Which of 9 crystals that contain germanium has a density of 5.821 g/cm³, within 0.200 g/cm³? We calculate the density with MACE-MPA-0 in MACE, one candidate at a time.

The mean atomic mass is known for all candidates. The table collects it.

```
candidate          mean atomic mass (u)
GeSnS2 (Cm)                        63.9
SiGeO4 (P-3m1)                     27.5
Pd8SiGe3 (P-6m2)                   91.4
MgGeS3 (R-3)                       38.6
HfGe2SnO8 (I-4m2)                  47.5
SiGe8Sn3 (P31m)                    80.4
ZnGeBi2O6 (R3)                     65.2
Ga2In2GeO8 (C2/m)                  43.8
Y2Ge2O7 (C2/m)                     39.6
```

Earlier results for crystals that contain germanium show that those with a higher mean atomic mass mostly have a higher density. We use this to guide the choice.

We begin the search with HfGe2SnO8 and obtain 6.653 g/cm³. We need a lower value, so we choose Y2Ge2O7, with a lower mean atomic mass of 39.6 u. Its result is 4.528 g/cm³. Linear estimate: a mean atomic mass of about 44.4 u. Among the remaining crystals, Ga2In2GeO8 (43.8 u) comes nearest, and its result is 5.615 g/cm³. After three runs, we stop the search. The rule and the results point to a mean atomic mass between 43.8 u and 47.5 u, and no candidate we have not yet tried lies in that window. Ga2In2GeO8 comes closest, with 5.615 g/cm³.